This example shows how to search for the biaxial strain in the (001) plane that brings the in-plane stress of Ti3V3C2N4 (C2/m) to 8.508 GPa, within 1.000 GPa. Each run is a PBE calculation in VASP 6.6.1. Each calculation has to use one of the settings listed here: -2.4, -1.2, +1.2 and +2.4 %.

A first run at -2.4 % returns -15.588 GPa.

With the value currently too low, we can use the fact that more stretching needs more tensile stress. This points us to +1.2 %, which gives 6.494 GPa.

That step was in the right direction but fell short, so we continue to +2.4 %, which gives 12.100 GPa.

Neither +1.2 % nor +2.4 % gives a result within the tolerance, even though the target of 8.508 GPa lies between them and they are adjacent settings. The closest result is 6.494 GPa, from +1.2 %. If we join the two results with a straight line, the target is reached at about +1.6 %.